Picking a crystal by density from among crystals that contain phosphorus

We have 14 crystals that contain phosphorus, and we want the one whose density comes to 4.77 g/cm³, give or take 0.10 g/cm³. Each candidate gets its own PBEsol calculation in the unnamed plane-wave code.

For every candidate we already know the mean atomic mass, listed below.

| candidate | mean atomic mass (u) |
|---|---|
| AlGa5As3P3 (Pm) | 57.8 |
| In2BP3 (Imm2) | 55.6 |
| Cd2Sn2Sb3P (C2) | 107.3 |
| Al3Ga5As4P4 (Cm) | 53.3 |
| Mg3AsP (P-42m) | 35.8 |
| Al3Ga2InP6 (Pm) | 43.4 |
| AlP (WC type) | 29.0 |
| PNO (I2_12_12_1) | 20.3 |
| AlGaInP3 (P6_3mc) | 50.7 |
| Au2SiSbP (Amm2) | 115.0 |
| Sr2CaMgCu4P4 (C2/m) | 51.5 |
| AlGa2SbP2 (Imm2) | 58.4 |
| AlIn3Sb3P (R3m) | 96.0 |
| SrSnP (P4/nmm) | 79.1 |

Earlier results for crystals that contain phosphorus show that those with a higher mean atomic mass mostly have a higher density, and we use this to guide the choice.

First up is Cd2Sn2Sb3P, with a density of 5.63 g/cm³.

Too high. AlIn3Sb3P, whose mean atomic mass is 96.0 u, is lower in mean atomic mass and gives 5.20 g/cm³.

If we draw a straight line through the last two points, the target sits near a mean atomic mass of 84.7 u. The nearest remaining candidate is SrSnP, at 79.1 u, which gives 4.75 g/cm³.

This result is close enough to 4.77 g/cm³, which makes it the crystal we were after.